Dependence of the volume per atom of InAuTeS (R3m) on the pressure

At what pressure does the volume per atom of InAuTeS (R3m) come to 29.67 Å³, within 0.10 Å³? To find out, calculations were run with PBE in CP2K. Calculations are available only at the settings 0, 1.5, 3 and 4.5 GPa.

At 3 GPa, the first calculation yields 27.62 Å³. At this stage the value was too low. It is known that pressure lowers the volume per atom. The search therefore turned to 1.5 GPa, and the result was 28.45 Å³. From the last two runs, a linear estimate puts the target at roughly −0.7 GPa. At 0 GPa, the nearest setting available, the result is 29.63 Å³. This meets the target of 29.67 Å³ within the tolerance, and the search concludes after three runs.